Using VASP 6.6.1 and PBEsol, we search for the biaxial strain in the (001) plane at which ZrHf3O8 (P-42m) reaches a maximum zone-centre phonon frequency without LO shift of 780.2 cm⁻¹ within 3.0 cm⁻¹. Calculations are available only at the following settings: -3.6, -2.4, -1.2 and 0 %.

The first run, at 0 %, gives 718.4 cm⁻¹. Since the opening run sat at an end of the available settings and fell short of the target, the search can move in one direction only. The next candidate is -2.4 %, which yields 759.3 cm⁻¹.

Drawing a straight line through the last two points gives an estimate of about -3.6 %. We run the nearest setting, -3.6 %, and get 779.9 cm⁻¹. This is within the tolerance, so the search ends.